### A target density among crystals of three elements

Aim: among 11 crystals of three elements, find one with a density of 4.673 g/cm³, within 0.200 g/cm³. Candidates are calculated one by one with PBE in VASP 6.6.1. Each candidate's mean atomic mass is known beforehand and listed below.

```
candidate  structure  mean atomic mass (u)
NiPdSi          P3m1                 64.40
AlIn4Sb5        Imm2                109.51
BeSnAs2          R3m                 69.39
NbFeO4         I-4m2                 35.46
NbWO5         Pmc2_1                 50.96
Na5Li3O4       P-43m                 16.65
Zn2Ni3Pt        C2/m                 83.65
TiCoGe2       P4/mmm                 63.02
BaLi2S2        P-3m1                 43.07
Fe3Co2Ni7       Pmmm                 58.02
Nb2SiC         P-6m2                 56.48
```

Earlier results for crystals of three elements show that a higher mean atomic mass mostly goes with a higher density, which guides the choice.

1. First candidate: BaLi2S2, with a density of 3.136 g/cm³.
2. The result is too low. Next comes Fe3Co2Ni7, whose mean atomic mass is higher (58.02 u). It gives 8.706 g/cm³.
3. From the last two results, a straight line points to a mean atomic mass near 47.20 u. NbWO5 is nearest among those left, with 50.96 u, and gives 4.726 g/cm³.

The result meets the target of 4.673 g/cm³, which ends the search with this crystal.